At which strain along [001] under uniaxial stress does the volume per atom of Ge2Sb2Te5 (Cm) come to 31.496 Å³, within 0.060 Å³? This is determined here by calculations with r2SCAN, carried out in VASP 6.6.1. Only the settings -3, -1.5, 0, +1.5 and +3 % were available for the runs.

A first calculation at 0 % returns 31.804 Å³. At this point the result is too high. It is known that stretching a crystal usually gives it more volume. This points the search toward -3 %, where the value is 31.295 Å³.

From the last two runs, a linear estimate puts the target at about -1.8 %. The closest setting available is -1.5 %, and there the result is 31.529 Å³. This is within the tolerance of the target, so the search ends here.